### ScInCu2O4 (P-3m1): the biaxial strain in the (0001) plane needed for a wanted density

I search for the biaxial strain in the (0001) plane that brings the density of ScInCu2O4 (P-3m1) to 5.566 g/cm³ ± 0.010 g/cm³, calculating with PBE in VASP. Available settings: -3, -2, -1 and 0 %. Calculations at other settings are not possible.

Starting at 0 %, I get 5.327 g/cm³.

My current result is too low, and stretching a crystal usually lowers its density. I therefore chose -1 % and obtained 5.404 g/cm³.

Fitting a straight line to the last two runs, I expect the target near -3.1 %. The run at -3 %, the nearest option, gives 5.565 g/cm³.

This meets the target within the tolerance, which ends the search after three runs.